Progress on adjusting biaxial strain in the (001) plane to bring the volume per atom of Si13Ge3 (Pm) to a target value

Using PBE in GPAW, we search for the biaxial strain in the (001) plane that brings the volume per atom of Si13Ge3 (Pm) to 20.574 Å³, accepting any result within 0.050 Å³. Only the settings -1.5, -0.75, 0, +0.75 and +1.5 % are available for runs.

Our first calculation was done at 0 %. It gives 21.083 Å³. Our current value was too high. Physics helps here: stretching a crystal usually gives it more volume. That fixes the side of the next setting, −0.75 %, and the run there gave 20.826 Å³.

A linear estimate from the two most recent runs gives about −1.49 %. The nearest available setting is −1.5 %, which yields 20.578 Å³. That meets the target of 20.574 Å³ within the tolerance, which ends the search after three runs.